## Finding the biaxial strain in the (100) plane that gives Al2Ni9Ge (P4/mmm) the density we want

So, for Al2Ni9Ge (P4/mmm): which biaxial strain in the (100) plane brings its density to 7.910 g/cm³, to within 0.006 g/cm³? We'll work it out with SevenNet-l3i5, using SevenNet. The runs are limited to 0, +0.75, +1.5 and +2.25 %, with nothing in between.

Starting at +1.5 %, we get 7.950 g/cm³. We know that stretching a crystal usually lowers its density. With the current value too high, the sensible next step is +2.25 %, and that gives 7.914 g/cm³. So we're within the tolerance, and that ends the search.